Our question concerns GaIn4Sb5 (Imm2): which share of Sb replaced by As yields a lattice parameter c of 6.28 Å within 0.02 Å? We proceed by running PET-OMat-S calculations in UPET 0.3.1. Since calculations could be done at 0, 40, 60, 80 and 100 % only, the question must be answered among these values.

Starting at 80 %, we find 6.20 Å.

We are below the target, but one result is not enough to fix the direction. A run at 100 % gives 6.11 Å.

A linear estimate based on the last two results gives about 62 %. The closest setting available is 60 %, and there the result is 6.29 Å.

Since this is within the tolerance of the target value, the search is complete after three runs.